**Crystals of two elements: locating a target band gap**

This entry seeks, among 15 crystals of two elements, one with a band gap of 1.093 eV, within 0.100 eV. The band gap is calculated for one candidate at a time with r2SCAN+D3(BJ) in VASP 6.6.1.

Below, the candidates appear with their mean atomic mass, which is known in advance.

| candidate | mean atomic mass (u) |
|---|---|
| SiC (zinc blende) | 20.0 |
| HBr (P6_3/mmc) | 40.5 |
| ZrI4 (P2/c) | 119.8 |
| BeS (P-3m1) | 20.5 |
| SI2 (rutile) | 95.3 |
| BeS (zinc blende) | 20.5 |
| HgS (wurtzite) | 116.3 |
| TiSe3 (P2_1/m) | 71.2 |
| GaN (wurtzite) | 41.9 |
| Hf3Te2 (I4/mmm) | 158.1 |
| AgCl (rock salt) | 71.7 |
| Mg2Si (antifluorite) | 25.6 |
| SnPb (P4/mmm) | 163.0 |
| CdTe (zinc blende) | 120.0 |
| Si2Sn (P6/mmm) | 58.3 |

In earlier results for crystals of two elements, crystals whose mean atomic mass is higher mostly had a smaller band gap. The search follows this rule within the family.

The search opens with SiC, whose band gap comes out as 1.718 eV. Too high a value calls for a higher mean atomic mass. The candidate GaN, with 41.9 u, is calculated next and gives 2.367 eV. The rule of thumb fails for GaN, whose result moved away from the target. The search continues with this in mind, as mean atomic mass is not all that matters. Since the result exceeds the target, SI2 follows, its mean atomic mass being higher at 95.3 u. The result is 1.163 eV. Here the crystal that was looked for is found, and no further candidates are needed.